Which biaxial strain in the (001) plane brings the band gap of Ga3In5O12 (P1) to 0.79 eV, within 0.01 eV, was established by successive LDA calculations with CP2K. The crystal structures used in these calculations had previously been relaxed with PBE. Calculations are available only at -1, 0, +1 and +2 %, so the search is confined to these settings.

At 0 %, the initial run yields 0.93 eV. Since the value exceeds the target and one run gives no indication of direction, the next calculation is placed at +1 %, yielding 0.86 eV. A straight line through the last two results reaches the target at about +2.0 %. The nearest available setting is +2 %, which gives 0.79 eV. That result falls within the tolerance, which brought the search to an end.